Among 10 crystals of three elements, one with a band gap of 0.428 eV, within 0.060 eV, is sought. Candidates are calculated one at a time with PBEsol+D3 in GPAW 26.7.0. The crystal structures were relaxed beforehand with LDA. Already known for all candidates is the mean atomic mass:

| candidate | mean atomic mass (u) |
|---|---|
| Be2Ge2Pb (P4/nmm) | 74.10 |
| GaIn2As3 (I-4m2) | 87.35 |
| InAlN2 (P3m1) | 42.45 |
| GaIn2Sb3 (I-4m2) | 110.77 |
| Ga2InSb3 (I-4m2) | 103.26 |
| Al4GaP5 (Imm2) | 33.25 |
| Al2GaP3 (P3m1) | 36.10 |
| Al2GaN3 (P6_3mc) | 27.62 |
| Al4GaAs5 (Imm2) | 55.23 |
| CaBe2Ge2 (P4/nmm) | 40.67 |

Earlier results for crystals of three elements show that a higher mean atomic mass mostly goes with a smaller band gap. This guides the choice among the candidates.

First candidate: Al4GaP5, giving 1.414 eV. To bring the value down, Al4GaAs5 with a higher mean atomic mass (55.23 u) is calculated next: 1.295 eV. The result is too high, so Be2Ge2Pb follows, with a higher mean atomic mass of 74.10 u. It yields 0.000 eV. Mean atomic mass of the wanted crystal, as inferred from the results and the search rule: between 55.23 u and 74.10 u. No untried candidate lies in this range, so the search stops here. The closest value, 0.000 eV, belongs to Be2Ge2Pb.